## Finding the biaxial strain in the (0001) plane at which SiPbP2 (R3m) reaches a target mean nearest-neighbour distance

For SiPbP2 (R3m), where does the mean nearest-neighbour distance hit 2.3466 Å, to within 0.0008 Å, as we vary the biaxial strain in the (0001) plane? We find out with PBE+D3(BJ) in ABINIT. Keep in mind, though, that runs are possible at -1.6, -0.8, 0, +0.8 and +1.6 % and nowhere in between.

Our opening run at 0 % yields 2.3413 Å.

What we have so far is too low. Physics helps here: stretching a crystal usually moves its atoms apart. Following that, the next setting is +1.6 %, and it gives 2.3521 Å.

Following a straight line through the last two results lands us near +0.79 %. Running at the closest setting, +0.8 %, we get 2.3466 Å.

That result is within the tolerance, and the search ends.